Which of the 14 crystals that contain germanium reaches a band gap of 2.694 eV, within 0.080 eV, follows from calculations with r2SCAN+D3(BJ) in the unnamed plane-wave code, run for one candidate at a time. The crystal structures come from an earlier relaxation with a different method, r2SCAN.

The following table lists the mean atomic mass of each candidate, which is already known.

\begin{tabular}{lrr}
\hline
candidate & structure & mean atomic mass (u) \\
\hline
GeSnO4 & I4\_1md & 42.6 \\
SiGeSnN4 & P2\_1/m & 39.4 \\
Si2GeSnO8 & P1 & 31.3 \\
ZrGeO4 & Pmn2\_1 & 38.0 \\
HfGeO4 & Pmn2\_1 & 52.5 \\
Ge3SnO8 & C2 & 38.7 \\
SiGe3N4O2 & P1 & 33.4 \\
Si3GeN4O2 & P1 & 24.5 \\
HfGeSe4 & I4\_1/a & 94.5 \\
GeO2 & rutile & 34.9 \\
ZnGeO3 & R-3 & 37.2 \\
TiGe3N4O2 & P1 & 35.4 \\
Mg2GeSnO6 & R3 & 33.6 \\
HfTi2GeO8 & Pmm2 & 39.6 \\
\hline
\end{tabular}

For crystals that contain germanium, earlier results link a higher mean atomic mass to a smaller band gap in most cases. The choice of the next candidate follows this trend.

Starting with GeSnO4, the search obtains 1.917 eV.

The value is too low, so Si2GeSnO8, with a lower mean atomic mass of 31.3 u, comes next and gives 3.919 eV.

A linear estimate from the last two results places the target near a mean atomic mass of 38.2 u. The closest candidate left is ZrGeO4, at 38.0 u, which yields 2.660 eV.

This crystal is the one the search looks for, so the search stops here.